# Finding the biaxial strain in the (0001) plane that gives Nb2BiSbS4 (P-3m1) the wanted volume per atom

The aim here is to find the biaxial strain in the (0001) plane at which Nb2BiSbS4 (P-3m1) has a volume per atom of 21.766 Å³, within 0.040 Å³. The calculations use PBE in GPAW 26.7.0. We only have calculations at -1, -0.5, 0, +0.5 and +1 %, so those are the settings to choose from.

At +1 %, the first result is 21.962 Å³. The value so far is too high. Since stretching a crystal usually gives it more volume, the next setting to try is +0.5 %, which gives 21.778 Å³. This lands within the tolerance around the target of 21.766 Å³, so no further runs are needed.